Question for this entry: which of the 10 crystals that contain zirconium reaches a mean nearest-neighbour distance of 2.6559 Å (within 0.0200 Å)? Each candidate gets its own PBE calculation in VASP.

I list the known mean atomic mass of every candidate here:

```json
[
  {"candidate": "ZrMoH2O6 (R-3)", "mean atomic mass (u)": 28.5},
  {"candidate": "ZrHfSe4 (P4/nbm)", "mean atomic mass (u)": 97.6},
  {"candidate": "Zr2HfSnO8 (P-4m2)", "mean atomic mass (u)": 50.6},
  {"candidate": "ZrRuN2 (R-3m)", "mean atomic mass (u)": 55.1},
  {"candidate": "Sr2ZrHfO6 (Fm-3m)", "mean atomic mass (u)": 54.1},
  {"candidate": "ZrTaN (P4/nmm)", "mean atomic mass (u)": 95.4},
  {"candidate": "SrZrGa2Pb2 (Amm2)", "mean atomic mass (u)": 122.1},
  {"candidate": "ZrHf3N4 (Cmmm)", "mean atomic mass (u)": 85.3},
  {"candidate": "LiZrS2 (R3m)", "mean atomic mass (u)": 40.6},
  {"candidate": "Zr2Hf3C2N3 (R3m)", "mean atomic mass (u)": 78.4}
]
```

For crystals that contain zirconium, earlier results suggest that when the mean atomic mass is higher, the mean nearest-neighbour distance is mostly larger as well. That guides my next pick.

First run: ZrRuN2, with a mean nearest-neighbour distance of 2.1993 Å. The result is below the target, so I picked ZrTaN, with a higher mean atomic mass of 95.4 u. Result: 2.2234 Å. That is too low, so next is a crystal with a higher mean atomic mass: SrZrGa2Pb2, at 122.1 u. It gives 2.9573 Å. That is too high, so next is a crystal with a lower mean atomic mass: ZrHfSe4, at 97.6 u. It gives 2.6541 Å. This is within tolerance, so the search ends here after four runs.